The question considered here is at which biaxial strain in the (0001) plane the volume per atom of MgZnO2 (R-3m) reaches 9.92 Å³, to within 0.03 Å³. It is answered by calculations with rev-vdW-DF2 in CP2K 2026.2. Only the settings -4.5, -3, -1.5 and 0 % are accessible to calculation.

The search begins at -1.5 %, where the value obtained is 9.69 Å³. The value obtained so far is too low. Since stretching a crystal usually gives it more volume, the next run is made at 0 %, which gives 9.90 Å³. The target is reached at 0 %, with 9.90 Å³. A total of two runs was needed.